**Progress on screening crystals of space group Pmm2 that contain phosphorus by maximum zone-centre phonon frequency without LO shift**

The aim here is to find, among 10 crystals of space group Pmm2 that contain phosphorus, one with a maximum zone-centre phonon frequency without LO shift of 393 cm⁻¹ to within 10 cm⁻¹. Each candidate gets its own PBEsol calculation in VASP, one after the other. For each candidate, the bulk modulus is known from calculations done before. The values are:

| candidate | bulk modulus (GPa) |
|---|---|
| AlGa5As3P3 | 77.47 |
| In4SbAsP2 | 56.33 |
| GaBAsP | 106.76 |
| Al4SbAsP2 | 72.98 |
| Al4SbPN2 | 109.64 |
| B4SbAsP2 | 142.54 |
| GaInAsP | 67.53 |
| Ga4SbAsP2 | 70.34 |
| AlGaPN | 121.39 |
| Al5InP6 | 83.38 |

We lean on earlier results for crystals of space group Pmm2 that contain phosphorus, in which a higher bulk modulus mostly goes together with a higher maximum zone-centre phonon frequency without LO shift.

We began with In4SbAsP2, whose maximum zone-centre phonon frequency without LO shift comes out at 303 cm⁻¹. Too low. Going to a higher bulk modulus, we tried Al4SbAsP2 (72.98 GPa) and got 399 cm⁻¹. So this is the crystal we were looking for, and the search ends after two runs.